### The share of K replaced by Rb required for a target volume per atom in KNbO3 (R3m)

A series of r2SCAN calculations with the unnamed plane-wave code was used to identify the share of K replaced by Rb at which the volume per atom of KNbO3 (R3m) comes to 13.221 Å³, within 0.040 Å³. Calculations are available only at the following settings: 0, 33.3, 66.7 and 100 %.

The first run, at 0 %, gives 13.011 Å³. A value below the target at the limiting setting restricted the search to the settings on the opposite side. Accordingly, 33.3 % was chosen for the second run, and it gave 13.234 Å³. The tolerance is thus satisfied, and the search terminates after two runs.